## TiN (rock salt): finding the share of Ti replaced by V for a given transverse speed of sound

The transverse speed of sound of TiN (rock salt) is to be brought to 3.51 km/s, within 0.20 km/s, by choosing the share of Ti replaced by V. Each run is a SevenNet-l3i5 calculation in SevenNet. Calculations can only be run at the following settings: 0, 25, 50, 75 and 100 %.

Starting at 75 %, the calculation gives 3.07 km/s. Since the result falls short of the target and one run gives no direction, we next try 50 % and obtain 3.86 km/s. The target of 3.51 km/s falls between the results for 50 % and 75 %, which are adjacent settings, yet neither result is within the tolerance. We therefore report the closest, 50 %, at 3.86 km/s. Linear interpolation between the two places the target at roughly 61 %.